The task is to find the pressure at which P (R-3m) has a lattice parameter c of 10.38 Å, to within 0.07 Å. The answer is sought through HSE06+D3 calculations in VASP. The available runs are limited to the settings 0, 2, 4 and 6 GPa.

The initial run is made at 0 GPa and gives 11.17 Å.

Given that pressure usually shortens the lattice parameters, a value that is too high points towards 4 GPa. The run at that setting gives 10.08 Å.

Linear estimation from the last two runs suggests 2.9 GPa. Taking the nearest available setting, 2 GPa, one obtains 10.40 Å.

The result meets the target within the tolerance, and the search stops here, after three runs.